The study seeks the share of Zn replaced by Cu at which ZnS (zinc blende) has a volume per atom of 19.4 Å³, within 0.1 Å³. We run HSE06 in VASP to find it. Runs are available at 0, 25, 75 and 100 % and at no other setting.

At 75 %, the first calculation yields 18.1 Å³.

This is too low, and one run does not show which way to go, so we try 100 % next. It gives 17.4 Å³.

From the last two runs, a linear estimate puts the target at about 29 %. The run at 25 %, the nearest available setting, returns 19.4 Å³.

This falls inside the tolerance, and no further run is needed.